Search over 14 crystals of four elements for an effective electron mass of 0.40 mₑ within 0.02 mₑ. Method: vdW-DF in SIESTA 5.4.2, one candidate per run. Each structure was first relaxed with PBE. From earlier calculations, the candidates have the following band gaps.

```
candidate,band gap (eV)
AlInCdO4 (Imma),1.58
Li2SbH2Cl (Pm),0.48
Li2H2NCl (Pm),3.01
MgZn2CdSe4 (P-42m),1.49
SnPb4SeS4 (I4mm),0.55
Sc2AlIn3N6 (P2/m),0.81
NaAgGeO3 (Pmm2),0.59
CuAgHgI4 (P222),0.79
LuScGe2O7 (C2),4.05
Sr2ZrSnO6 (Amm2),2.27
Zn3Ge3P4Cl4 (Imm2),0.43
YSc2AlN4 (I4/mmm),0.50
LiTa2HO6 (R3),3.50
Sr2ZrHfO6 (Amm2),3.60
```

Earlier results for crystals of four elements show that those with a larger band gap mostly have a larger effective electron mass. This guides the choice. Start with Zn3Ge3P4Cl4: 0.34 mₑ. Too low, hence SnPb4SeS4, with band gap 0.55 eV, which is larger. It gives 0.24 mₑ. SnPb4SeS4 contradicts the rule of thumb, moving away from the target. The band gap is not all that counts, and the search goes on. Since the result lies below the target, MgZn2CdSe4 comes next, with a larger band gap of 1.49 eV. Its value is 0.12 mₑ. The result for MgZn2CdSe4 moved away from the target, against the rule of thumb, so band gap is not all that counts. The search continues. Since the result lies below the target, the next candidate should have a larger band gap. This is Li2H2NCl, with 3.01 eV, and its calculation gives 0.40 mₑ. This is the crystal sought. The search took four runs.